The question is at which biaxial strain in the (100) plane the maximum zone-centre phonon frequency without LO shift of NbAlO4 (P2_12_12) reaches 823.65 cm⁻¹, within 0.90 cm⁻¹. We answer it with PBEsol calculations in VASP 6.6.1. For this question, the choice is limited to -1, -0.5, 0, +0.5 and +1 %, since those are the only settings at which runs are possible.

Starting at 0 %, we obtain 821.17 cm⁻¹.
That is too low, and a single run does not tell us which way to move. A second run at +0.5 % gives 816.39 cm⁻¹.
Wrong direction. The next run is on the other side, at -1 %, and yields 829.89 cm⁻¹.
A straight line through the last two runs reaches the target at about -0.31 %. The nearest available setting is -0.5 %, which gives 825.52 cm⁻¹.
Neither -0.5 % nor 0 % gives a result within the tolerance, although the target of 823.65 cm⁻¹ falls between them and no setting lies in between. The nearer one is -0.5 %, with 825.52 cm⁻¹. Linear interpolation suggests the target would be reached at about -0.29 %.